The aim is to find, among 13 crystals that contain lead, a crystal whose volume per atom is 26.227 Å³ to within 0.500 Å³. Each candidate is calculated in turn with rev-vdW-DF2 using VASP. The mean atomic mass, known beforehand for all candidates, is given in the table below.

```
candidate    structure  mean atomic mass (u)
Sn2Pb2Te3Se         Pm                139.20
Pb2SeS            P4mm                131.36
CdPbSeS           Amm2                107.66
ZnPb2Se3        I4/mmm                119.45
ZnSnPb2O4         I4mm                 82.81
SnPbO2              Cm                 89.48
In2Pb2Se5        P-3m1                115.43
PbO             P6_3mc                111.60
Pb4TeSeS2         Pmm2                137.44
Pb8Te3Se4S          Pm                149.27
Ge3PbTe2SeS         Pm                 98.92
CdPbO2            C2/m                 87.90
SnPbO2            Imma                 89.48
```

For crystals that contain lead, earlier results show that the volume per atom is mostly larger where the mean atomic mass is higher, so the search follows that trend.

The first candidate is ZnSnPb2O4, and its volume per atom comes out at 18.825 Å³. The value falls short, so the next choice is PbO, whose mean atomic mass of 111.60 u is higher. Its result is 19.746 Å³. The result is too low, so a crystal whose mean atomic mass is higher comes next. That is Pb4TeSeS2 (137.44 u), which gives 28.926 Å³. Drawing a straight line through the two most recent results suggests a mean atomic mass near 129.84 u, so the next candidate is Pb2SeS, with 131.36 u, which yields 27.966 Å³. From a straight line through the last two points, the target should lie at a mean atomic mass of around 120.35 u. ZnPb2Se3, at 119.45 u, is the closest of those left and gives 26.531 Å³. This is the one we were after, which ends the search after five runs.